Search for a chosen mean nearest-neighbour distance among crystals of space group Cm that contain sulfur

Calculations with PBE+D3 in SIESTA search 9 crystals of space group Cm that contain sulfur for a mean nearest-neighbour distance of 3.01 Å, within 0.02 Å. One candidate is calculated at a time. Each candidate's mean atomic mass is known beforehand, as listed below.

```json
[
  {"candidate": "Ga7InSe4S4", "mean atomic mass (u)": 65},
  {"candidate": "Bi2Sb2Te4SeS", "mean atomic mass (u)": 128},
  {"candidate": "Mg3HgTeS3", "mean atomic mass (u)": 62},
  {"candidate": "In3Sb3SeS8", "mean atomic mass (u)": 70},
  {"candidate": "Sb4SeS5", "mean atomic mass (u)": 73},
  {"candidate": "BiSbTe2S", "mean atomic mass (u)": 124},
  {"candidate": "In3Sb3Te4SeS4", "mean atomic mass (u)": 95},
  {"candidate": "Zn3HgTeS3", "mean atomic mass (u)": 78},
  {"candidate": "In3Sb3Te2SeS6", "mean atomic mass (u)": 82}
]
```

Among crystals of space group Cm that contain sulfur, a higher mean atomic mass mostly goes with a larger mean nearest-neighbour distance, according to earlier results. The search made use of this.

First, BiSbTe2S is tried. It gives a mean nearest-neighbour distance of 2.96 Å. The result is too low. The next crystal, Bi2Sb2Te4SeS, has a higher mean atomic mass of 128 u. It yields 3.00 Å. This is the crystal that was looked for. No further crystals were checked.